The aim was to find the biaxial strain in the (110) plane at which the mean nearest-neighbour distance of HgZnTe2 (P-4m2) reached 2.7626 Å, within 0.0020 Å. Calculations with PBE in VASP were used. Runs were possible only at -3, -1.5, 0, +1.5 and +3 %.

A first calculation at −1.5 % returned 2.7307 Å.

The last value came out too low. As stretching a crystal usually moves its atoms apart, the appropriate side was clear, and 0 % produced 2.7406 Å.

A straight line through the last two runs reached the target at about +3.3 %. The nearest available setting, +3 %, gave 2.7622 Å.

This was within the tolerance, and the search for 2.7626 Å ended after three runs.

The table below records every run from this study in the order it was carried out.

\begin{tabular}{lr}
\hline
strain (\%) & mean nearest-neighbour distance (Å) \\
\hline
-1.5 & 2.7307 \\
0 & 2.7406 \\
3 & 2.7622 \\
\hline
\end{tabular}